The task is to find the share of P replaced by As at which AlP (R-3m) has a lattice parameter c of 6.97 Å, to within 0.01 Å. The calculations use PET-OMAD-S in UPET. We can only run the calculation at the following settings: 0, 25, 50, 75 and 100 %.

Our first calculation is at 75 %. It gives 7.11 Å. Since the result is too high and one run gives no direction, we add a run at 50 %. It gives 7.04 Å.

The linear estimate from the two latest results is about 25 %. The closest setting to that is 25 %, which gives 6.97 Å. Since this lies within the tolerance, we stop here.